Using PBEsol calculations in Elk, one crystal at a time, we look among 16 crystals that contain hydrogen for a band gap of 2.6 eV, within 0.2 eV. The mean atomic mass is already known for every candidate and is listed in the table below.

```json
[
  {"candidate": "LuH2", "structure": "fluorite", "mean atomic mass (u)": 59.0},
  {"candidate": "AgH", "structure": "wurtzite", "mean atomic mass (u)": 54.4},
  {"candidate": "ZrH2", "structure": "I4/mmm", "mean atomic mass (u)": 31.1},
  {"candidate": "Ca2OsH6", "structure": "Fm-3m", "mean atomic mass (u)": 30.7},
  {"candidate": "YHSe", "structure": "P-6m2", "mean atomic mass (u)": 56.3},
  {"candidate": "KH", "structure": "rock salt", "mean atomic mass (u)": 20.1},
  {"candidate": "SnH", "structure": "P4_2/mmc", "mean atomic mass (u)": 59.9},
  {"candidate": "NaH", "structure": "rock salt", "mean atomic mass (u)": 12.0},
  {"candidate": "RbH", "structure": "rock salt", "mean atomic mass (u)": 43.2},
  {"candidate": "CdPtH6", "structure": "R-3", "mean atomic mass (u)": 39.2},
  {"candidate": "K4H3F", "structure": "Pm-3m", "mean atomic mass (u)": 22.3},
  {"candidate": "SrCdSnH2", "structure": "P3m1", "mean atomic mass (u)": 64.2},
  {"candidate": "K4HF3", "structure": "Pm-3m", "mean atomic mass (u)": 26.8},
  {"candidate": "LiHF2", "structure": "R-3m", "mean atomic mass (u)": 11.5},
  {"candidate": "Sr2OsH6", "structure": "Fm-3m", "mean atomic mass (u)": 41.3},
  {"candidate": "MoH", "structure": "P4_2/mmc", "mean atomic mass (u)": 48.5}
]
```

For crystals that contain hydrogen, earlier results indicate that mean atomic mass and band gap mostly run against each other. A higher mean atomic mass tends to mean a smaller value of band gap, and we let this steer the search. We start with LuH2, for which the calculation gives 0.0 eV. Since the result is too low, we choose CdPtH6, whose mean atomic mass of 39.2 u is lower. The calculation gives 0.8 eV. The value lies below the target, so the next candidate should have a lower mean atomic mass. We take K4HF3, with 26.8 u, and obtain 4.1 eV. A straight line through the last two results puts the target at a mean atomic mass of about 32.4 u. Of the candidates left, ZrH2 comes nearest with 31.1 u, and it gives 0.0 eV. The straight line through the two latest results meets the target at a mean atomic mass of about 28.4 u. Among the remaining crystals Ca2OsH6, with 30.7 u, is closest, and its result is 2.6 eV. The result meets the condition, so this is the crystal sought, found after five runs.